The task is to find the strain along [0001] under uniaxial stress that brings the volume per atom of Sc2GaInO6 (R3) to 11.269 Å³, within 0.008 Å³. Each run is a PBEsol calculation in Quantum ESPRESSO 7.5. Only the settings -3, -2, -1 and 0 % are open to us.

The first run, at 0 %, gives 11.319 Å³. So far the value is too high. We know that stretching a crystal usually gives it more volume. The search therefore moves to -1 %. The result is 11.264 Å³. The result is close enough to 11.269 Å³. The search is complete after two runs. An interpolation between runs places exactly 11.269 Å³ at about -0.91 %.